We look for a crystal among 9 films with (100) faces with an ionisation energy of 7.6 eV. A result within 0.1 eV counts. Each candidate is calculated on its own with PBEsol in the unnamed plane-wave code. For each candidate, the mean nearest-neighbour distance is already known from earlier calculations. The table shows these values.

\begin{tabular}{lrrr}
\hline
candidate & crystal structure & film & mean nearest-neighbour distance (Å) \\
\hline
La2SbTe3(100) & P4/nmm & 8.8 Å & 3.09 \\
ScHfTaO6(100) & P4\_2nm & 9.6 Å & 1.95 \\
MgTaNbO6(100) & P-42\_1m & 7.1 Å & 1.91 \\
ScZrTaO6(100) & P4\_2nm & 7.2 Å & 1.95 \\
AlGa2N3(100) & Imm2 & 9.5 Å & 1.87 \\
Sr2ZrTiO6(100) & I4/m & 11.2 Å & 2.04 \\
GaAg2BS4(100) & I-4 & 8.2 Å & 2.09 \\
Sr2FeClO3(100) & P4/nmm & 3.9 Å & 2.21 \\
V2O5(100) & Pmmn & 7.1 Å & 1.67 \\
\hline
\end{tabular}

For films with (100) faces, earlier results show that the mean nearest-neighbour distance and the ionisation energy mostly move in opposite ways. So a larger mean nearest-neighbour distance points to a lower ionisation energy. I chose candidates with this in mind.

1. The first candidate is AlGa2N3(100). Its ionisation energy comes out as 5.8 eV.
2. That value is too low. We move to a smaller mean nearest-neighbour distance and take V2O5(100), whose mean nearest-neighbour distance is 1.67 Å. The result is 7.6 eV.

That matches the target of 7.6 eV within the tolerance. The search ends with this crystal.